The question for this entry: at which strain along [100] under uniaxial stress does the Poisson's ratio of SiO2 (rutile) reach 0.1984, within 0.0006? We answer it with PBEsol calculations in Quantum ESPRESSO. The setup allows runs at -1, 0, +1 and +2 % and at nothing in between.

The first run, at 0 %, gives 0.2082. That is too high, and a single run does not tell us which way to go, so we make a second run at +2 %. It gives 0.1985. That is close enough to 0.1984 to count, so the search ends after two runs.